## Finding the pressure that gives Na2SnPbI6 (P4/mmm) a target volume per atom

This search asks at which pressure the volume per atom of Na2SnPbI6 (P4/mmm) reaches 40.38 Å³, within 0.50 Å³. PET-OMAD-S calculations in UPET answer it. For this question, the data set offers runs at 0, 1.5, 3 and 6 GPa and nowhere else.

A first run at 0 GPa returns 46.54 Å³. The current value is too high, and pressure lowers the volume per atom. The search therefore continues with 3 GPa, where it finds 40.65 Å³. The result is close enough to the target, and no further run is needed.